We want a crystal among 10 crystals of space group P-3m1 that contain oxygen whose transverse speed of sound is 3.044 km/s to within 0.080 km/s. Each candidate is calculated separately with r2SCAN in the unnamed plane-wave code. Earlier calculations give the volume per atom of each candidate:

| candidate | volume per atom (Å³) |
|---|---|
| ScAlCu2O4 | 11.307 |
| AlGaCu2O4 | 10.391 |
| Mg2NbO3 | 9.711 |
| ScGaCu2O4 | 11.806 |
| Sr3Zr2RuO9 | 13.475 |
| Sr3Ti2RuO9 | 11.976 |
| K3NaTe2O8 | 17.344 |
| Y2O3 | 13.533 |
| ScGa2InO6 | 11.247 |
| CsScMo2O8 | 19.865 |

The choice follows a trend from earlier results for crystals of space group P-3m1 that contain oxygen: where the volume per atom is larger, the transverse speed of sound is mostly lower.

For Sr3Zr2RuO9, the first candidate, the calculated transverse speed of sound is 3.716 km/s. To bring the value down, the next choice has a larger volume per atom: K3NaTe2O8, with 17.344 Å³, giving 2.087 km/s. The last result is below the target, so Y2O3 follows, whose volume per atom of 13.533 Å³ is smaller. It yields 3.056 km/s. The result meets the target, so this crystal ends the search.